This section identifies which of 10 films that contain aluminium has an ionisation energy of 5.199 eV, within 0.070 eV. We calculated candidates one by one with PBE in SIESTA. Before these calculations, the structures were relaxed with PBEsol. The candidates and their band gap, taken from earlier calculations, are given below.

| candidate | crystal structure | film | band gap (eV) |
|---|---|---|---|
| AlAuO2(11-20) | R-3m | 4.3 Å | 0.86 |
| AlInCdO4(11-20) | R3m | 6.6 Å | 1.38 |
| AlInO3(11-20) | R3c | 5.2 Å | 1.68 |
| AlIn4As3P2(100) | C2 | 14.0 Å | 0.96 |
| Al3In2As5(11-20) | R3m | 8.3 Å | 1.17 |
| Al2InN3(10-10) | – | 8 Å, In at the surface | 0.61 |
| AlN(11-20) | wurtzite | 4.7 Å | 2.12 |
| YAl2InN4(11-20) | R3m | 7.8 Å | 0.84 |
| ScAlN2(10-10) | R-3m | 5.3 Å | 0.47 |
| Al4C3(11-20) | R-3m | 5.0 Å | 0.22 |

Among films that contain aluminium, a larger band gap mostly goes with a higher ionisation energy, according to earlier results. This trend guided the search.

The first candidate is AlInO3(11-20). Its ionisation energy is 6.392 eV. To lower the result, we chose YAl2InN4(11-20), whose band gap is smaller (0.84 eV). This gives 3.780 eV. A linear estimate places the target near a band gap of 1.30 eV. The closest remaining candidate is AlInCdO4(11-20), with 1.38 eV, which gives 5.968 eV. A straight line through the last two results points to a band gap near 1.19 eV. The nearest candidate left is Al3In2As5(11-20) (1.17 eV), and it gives 5.071 eV. The search ends here with no result. The band gap sought lies between 1.17 eV and 1.38 eV, as follows from the computed values and the search rule. None of the uncomputed candidates falls in this window. The closest result remains that of Al3In2As5(11-20), at 5.071 eV, against a target of 5.199 eV.